# Searching crystals that contain gallium for a target transverse speed of sound

Which of the 10 crystals that contain gallium reaches a transverse speed of sound of 2.1 km/s, within 0.1 km/s, follows from calculations with PET-OMat-S in UPET, run for one candidate at a time.

The following table gives the mean nearest-neighbour distance of each candidate from earlier calculations.

| candidate | structure | mean nearest-neighbour distance (Å) |
|---|---|---|
| Al2Ga5InSb2P6 | Fmm2 | 2.45 |
| Ga5AsN4 | R3m | 2.02 |
| ScAl2Ga2N5 | C2/m | 2.06 |
| Al3Ga2InP6 | Cm | 2.39 |
| AlGaInP3 | P3m1 | 2.42 |
| AlGaIn2Sb4 | Pmm2 | 2.75 |
| GaIn2SbAs2 | I-4m2 | 2.65 |
| Ga5AsP4 | R3m | 2.39 |
| Ga2Pt9Sn | P-3m1 | 2.78 |
| ScAl2Ga2InN6 | Cm | 1.96 |

In earlier results for crystals that contain gallium, the transverse speed of sound is mostly lower when the mean nearest-neighbour distance is larger. The candidates are chosen with this in mind. The first result, for Ga2Pt9Sn, is 1.9 km/s. The result falls short of the target. The search moves to a smaller mean nearest-neighbour distance and takes GaIn2SbAs2 (2.65 Å), which gives 2.1 km/s. The crystal therefore fits the target, which ends the search.